Among 12 crystals of three elements, one with a phonon-limited resistivity at 300 K of 7 μΩ cm within 1 μΩ cm is sought. PBEsol calculations in the unnamed plane-wave code treat one candidate at a time.

For each candidate, the Drude plasma energy is known from earlier calculations:

```
candidate	structure	Drude plasma energy (eV)
LaNi2Si2	I4/mmm	4.581
Ta2CuRu	P4mm	3.923
Nb2AlN	R-3m	3.413
IrWGe2	Heusler	5.636
BaNi2P2	I4/mmm	5.099
La3YO	Pm-3m	4.163
Co2WMo	Cmmm	6.462
Sc3InO	Pm-3m	3.496
La3InN	Pm-3m	3.601
TaSiC2	R-3m	5.819
ZrNbC2	P4/mmm	5.919
LaGa3Pt	I4mm	4.503
```

The candidates are crystals of three elements. Earlier results for crystals of three elements indicate that a higher Drude plasma energy mostly comes with a lower phonon-limited resistivity at 300 K, and this guides which candidate is tried.

Starting with Sc3InO, the calculated phonon-limited resistivity at 300 K is 26 μΩ cm. The result exceeds the target. Next is LaNi2Si2, whose Drude plasma energy is higher at 4.581 eV, and it gives 26 μΩ cm. This is too high, so a crystal with a higher Drude plasma energy is next: IrWGe2, with 5.636 eV. It gives 25 μΩ cm. Above target, so a higher Drude plasma energy is needed. Co2WMo, at 6.462 eV, gives 7 μΩ cm. The search stops here, since this crystal meets the target. Total: four runs.